Target volume per atom for AgSbTe2 (P4/mmm): search over share of Te replaced by Se

This search targets a volume per atom of 25.955 Å³, within 0.200 Å³, for AgSbTe2 (P4/mmm), varying the share of Te replaced by Se. All runs use PBEsol in VASP. Calculations are available only at the following settings: 0, 25, 50, 75 and 100 %.

At 0 %, the first run yields 27.056 Å³.
The first run used the extreme setting at one end of the available range, and its value was already too high. Only settings on one side of it could therefore bring the value down, and the next run used 50 %, which gave 24.933 Å³.
The linear estimate from the last two runs is about 26 %. The run is made at 25 %, the nearest available setting, and gives 25.935 Å³.
The result agrees with the target of 25.955 Å³ within the tolerance, so no further runs were made.